**Search over strain along [100] under uniaxial stress for a specified band gap of Mg2ZnCdSe4 (Pm)**

Target for this series: a band gap of 2.210 eV for Mg2ZnCdSe4 (Pm), within 0.010 eV, by adjusting the strain along [100] under uniaxial stress. Calculations are done with r2SCAN+D3(BJ) in the unnamed code. The accessible settings are limited to -2, -1, 0, +1 and +2 %, and the answer is therefore confined to these values.

The series began at −1 %, with a result of 2.250 eV. The value exceeds the target, and one run alone does not indicate the direction. A second run at +1 % gave 2.150 eV. A linear estimate from the last two results places the target near −0.2 %. The run at 0 %, the closest setting available, gave 2.203 eV. The target is thus met within the tolerance, and the search concludes.

For reference, all runs are collected in the following table in chronological order.

| strain (%) | band gap (eV) |
|---|---|
| −1 | 2.250 |
| 1 | 2.150 |
| 0 | 2.203 |